### Finding a crystal with a chosen band gap among crystals of space group I4_1/a

We want to find, among 11 crystals of space group I4_1/a, a crystal with a band gap of 4.195 eV, allowing 0.100 eV either way. The band gap is calculated one candidate after another with r2SCAN+D3(BJ) in the unnamed code. From earlier calculations we have the mean nearest-neighbour distance for each candidate. These values are shown below.

| candidate | mean nearest-neighbour distance (Å) |
|---|---|
| ThGeO4 | 1.870 |
| BaWS4 | 2.362 |
| SiGeO4 | 1.661 |
| LuBiO4 | 2.070 |
| ZrSnO4 | 2.004 |
| SiGeS4 | 2.158 |
| LuNbO4 | 1.942 |
| ScVO4 | 1.801 |
| LuSbO4 | 1.959 |
| YVO4 | 1.824 |
| GeSnS4 | 2.261 |

Earlier results for crystals of space group I4_1/a show that mean nearest-neighbour distance and band gap mostly move in opposite directions, so that a larger mean nearest-neighbour distance tends to go with a smaller value of band gap. We use this to guide the choice among the candidates.

First we calculate LuSbO4 and obtain a band gap of 3.077 eV. The value lies below the target, so the next candidate should have a smaller mean nearest-neighbour distance. We take ScVO4, with 1.801 Å, and obtain 2.777 eV. The result for ScVO4 moved away from the target, against the rule of thumb, so the mean nearest-neighbour distance is not all that counts. We continue the search. We are below the target and therefore move to a smaller mean nearest-neighbour distance. For SiGeO4, at 1.661 Å, we find 4.234 eV. We have therefore found the crystal we were looking for, after three runs in total.